Tuning the volume per atom of SrTi2SnO6 (P4/mmm) through the pressure

For SrTi2SnO6 (P4/mmm), the pressure is varied until the volume per atom reaches 11.84 Å³ within 0.01 Å³, with each run calculated by r2SCAN in VASP. The choice is limited to 0, 1.5, 3 and 4.5 GPa, because runs were possible only at these settings.

A first run at 4.5 GPa results in 11.75 Å³. Up to this point the value was too low. It is known that pressure lowers the volume per atom, so the search moved to 3 GPa and obtained 11.84 Å³. The difference from the target is within the tolerance, and the search was complete after two runs.